Using UPET and PET-OMAD-S, we look for the pressure at which the calculated mean nearest-neighbour distance of TaInAg2O5 (P4mm) equals 2.068 Å, allowing a deviation of 0.002 Å. Keep in mind that runs are available only at 0, 5, 10 and 15 GPa, so the answer has to be one of these values.

Our first run is at 0 GPa, and it comes out at 2.084 Å.

Since the value is too high and pressure usually brings the atoms closer together, there is no need to test settings on the other side. The next run, at 10 GPa, produces 2.058 Å.

If we draw a straight line through the two most recent results, it meets the target near 6.2 GPa. We therefore run at 5 GPa, the closest setting we can use, and get 2.069 Å.

That is close enough to the target of 2.068 Å, and the search stops after three runs.